# Which of the crystals that contain palladium reaches a wanted Fermi velocity

Which of 10 crystals that contain palladium has a Fermi velocity of 2.523 ×10⁵ m/s, within 0.300 ×10⁵ m/s? I calculate the Fermi velocity with PBEsol in Quantum ESPRESSO 7.5, one candidate at a time.

I list below the volume per atom of each candidate, as known from earlier calculations.

\begin{tabular}{lrr}
\hline
candidate & structure & volume per atom (Å³) \\
\hline
Fe2CoPd & R-3m & 12.160 \\
InFeAgPd & F-43m & 15.887 \\
AgPd2Sn & F-43m & 16.393 \\
Ni2PdPt & C2/m & 12.861 \\
Au3Pd & Cu3Au type & 16.337 \\
HfPd & CsCl type & 17.697 \\
PdRu & P4/nmm & 13.961 \\
Mg2ZnPd & P4/mmm & 16.096 \\
TiCdPd2 & P4/mmm & 16.106 \\
LaPd2Si & R-3m & 19.583 \\
\hline
\end{tabular}

My choice was guided by earlier results for crystals that contain palladium. In these, a larger volume per atom mostly comes with a higher Fermi velocity.

I start with HfPd, whose Fermi velocity comes out at 5.726 ×10⁵ m/s. Too high, so next comes InFeAgPd with a smaller volume per atom of 15.887 Å³, giving 4.076 ×10⁵ m/s. The last two results, joined by a straight line, suggest a volume per atom of about 14.183 Å³. I take PdRu (13.961 Å³) as the nearest candidate left and get 4.632 ×10⁵ m/s. Contrary to the rule of thumb, PdRu took the value further from the target. The volume per atom clearly does not decide everything, and I go on. To bring the value down, I pick Fe2CoPd, with a smaller volume per atom (12.160 Å³), and get 2.643 ×10⁵ m/s. It matches the target of 2.523 ×10⁵ m/s, so the search ends with this crystal.